At which biaxial strain in the (010) plane does the volume per atom of Zn2CuAs2O8 (P-1) come to 12.37 Å³, within 0.01 Å³? We answer this with PBEsol calculations in VASP 6.6.1. Only the settings 0, +0.75, +1.5 and +2.25 % are available for runs.

The first result, at 0 %, is 12.11 Å³. So far the result is too low, and stretching a crystal usually gives it more volume. The search therefore moves to +1.5 %, giving 12.28 Å³. The last two runs, joined by a straight line, point to about +2.29 %. The nearest setting available is +2.25 %, which gives 12.37 Å³. That lies within tolerance of the target of 12.37 Å³. The search ends after three runs.